Picking a crystal by Debye temperature from among crystals that contain nitrogen

The question here is which of 12 crystals that contain nitrogen has a Debye temperature of 645 K, within 20 K. We calculate the Debye temperature one candidate at a time with MACE-MPA-0 in MACE 0.3.16. Each candidate's volume per atom is already known from earlier calculations, and the table collects them:

| candidate | structure | volume per atom (Å³) |
|---|---|---|
| Mg2Sc6N | Fm-3m | 21.5 |
| InAlN2 | P-4m2 | 12.9 |
| Ti4Ta4CN7 | Amm2 | 10.2 |
| TiNb2CN2 | I4mm | 10.6 |
| Li2HfN2 | P-3m1 | 10.0 |
| ZrHf3N4 | C2/m | 11.8 |
| Ti2Ta4N3 | C2/m | 13.1 |
| TiVCN | P4mm | 9.4 |
| TiMoCN | P3m1 | 10.2 |
| Ti3CN2 | P2_1/m | 9.7 |
| TaNb3N4O4 | Cm | 14.1 |
| Hf3V2N5 | Immm | 10.8 |

For crystals that contain nitrogen, earlier results suggest that a larger volume per atom mostly goes with a lower Debye temperature. That tells us which candidate to try.

Our first choice is TaNb3N4O4, and we get 439 K. With the value below the target, Ti4Ta4CN7 is tried next for its smaller volume per atom of 10.2 Å³. The result is 525 K. As the result falls short of the target, TiVCN, with a smaller volume per atom of 9.4 Å³, is calculated next and gives 853 K. A straight line through the two latest results crosses the target at a volume per atom of about 9.9 Å³. So we pick Li2HfN2, with 10.0 Å³, and get 633 K. This is the crystal we were looking for, so the search ends here.